The question is at which share of Si replaced by Be the lattice parameter a of Si (Cmcm) reaches 3.7716 Å, within 0.0030 Å. Calculations with r2SCAN in the unnamed plane-wave code answer it. Each run must use one of the settings 0, 1.67, 2.78 and 4.17 %.

The first run, at 1.67 %, gives 3.7790 Å.
The target is lower. With one run only, the way to go is unclear. The next run is at 0 %. It gives 3.8317 Å.
The last change made matters worse. The setting 4.17 % lies on the other side. It yields 3.7300 Å.
A straight line through the two latest points reaches the target at roughly 2.5 %. The setting 2.78 % comes closest. The run there gives 3.7659 Å.
No available setting meets the target of 3.7716 Å. The two neighbouring settings 1.67 % and 2.78 % bracket it. Both results fall outside the tolerance. The nearest is 2.78 %, which gives 3.7659 Å. Linear interpolation puts the target near 2.3 %.